Picking one of the crystals of space group Cm to match a volume per atom

Target: volume per atom equal to 13.2 Å³ within 0.6 Å³, among 13 crystals of space group Cm. Method PBEsol, code VASP, one candidate per run.

The mean atomic mass of each candidate is already known:

```
candidate      mean atomic mass (u)
Ga3BP3N                          41
Hf2TiVO8                         49
Hg5Te4Se                        159
Ti4Al3Mo                         46
Al2GaB2N5                        22
Y2SiSnO7                         40
AlGa5In2N8                       45
Ba2SrTi3O9                       43
MgMnGe2N4                        35
Nb3SbO10                         40
Mg3In2GeO8                       36
Ca2Si2As2PBr3                    56
Al4B2As5P                        45
```

Earlier results for crystals of space group Cm show that those with a higher mean atomic mass mostly have a larger volume per atom. That guides the choice here.

Starting with Hg5Te4Se, the volume per atom comes out as 33.4 Å³.

Above target, so the next candidate has a lower mean atomic mass: Ca2Si2As2PBr3 at 56 u. It gives 26.1 Å³.

Since the value is too high, a lower mean atomic mass is needed. Al2GaB2N5, with 22 u, gives 8.6 Å³.

A linear estimate through the last two runs gives about 31 u in mean atomic mass. The closest candidate not yet run is MgMnGe2N4, at 35 u. It gives 13.1 Å³.

That is close enough to 13.2 Å³ to be within the tolerance, so this crystal is the one sought.